**How the biaxial strain in the (11-20) plane controls the mean nearest-neighbour distance of LiFe3Co3Ge4 (R3m)**

For LiFe3Co3Ge4 (R3m), where does the mean nearest-neighbour distance hit 2.4241 Å, to within 0.0010 Å, as we vary the biaxial strain in the (11-20) plane? We find out with PET-OMat-S in UPET 0.3.1. What we have to work with is a fixed set of settings, namely -0.5, 0, +0.5 and +1 %.

We start at +1 %, which gives 2.4311 Å. The value so far is too high, and since stretching a crystal usually moves its atoms apart, the next setting to try is 0 %, which gives 2.4213 Å. Following a straight line through the last two results lands us near +0.29 %. Running at the closest setting, +0.5 %, we get 2.4264 Å. So 0 % and +0.5 % sit next to each other in the list of settings, and the target, 2.4241 Å, falls between their results, yet neither is close enough. The best we can do is +0.5 %, which gives 2.4264 Å. Drawing a straight line between the two results, the target would be reached at about +0.27 %.